**Which share of Ti replaced by Hf sets the lattice parameter b of ZrTi3O8 (Pm) to a given value**

Target: lattice parameter b of ZrTi3O8 (Pm) equal to 3.9787 Å within 0.0080 Å, varying share of Ti replaced by Hf. Method PBE, code CP2K. The setting can only take the values 0, 33.3, 66.7 and 100 %.

Starting at 0 % gives 3.8239 Å. Too low at the extreme setting means the remaining settings are all on one side. The next run uses 33.3 % and returns 3.9122 Å. A straight-line estimate through the last two runs gives about 58 %. Running the nearest setting, 66.7 %, yields 3.9509 Å. From a linear estimate the target lies at about 91 %, so next is 100 %, the closest available. It gives 3.9842 Å. That is close enough to 3.9787 Å to be within the tolerance, so no further runs are needed.